**Tuning the density of Mg4SiGeO8 (P3m1) by biaxial strain in the (10-10) plane**

I wanted to find the biaxial strain in the (10-10) plane at which Mg4SiGeO8 (P3m1) had a density of 3.39 g/cm³, to within 0.01 g/cm³, and ran SevenNet-l3i5 calculations in SevenNet to find it. Runs were possible at 0, +0.75, +1.5 and +2.25 % and at no other settings.

Starting at +1.5 %, I got 3.42 g/cm³.

The result so far was too high, and stretching a crystal usually lowers its density. That pointed to +2.25 % as the next setting, which gave 3.39 g/cm³.

With that run inside the tolerance, the search was complete after two runs.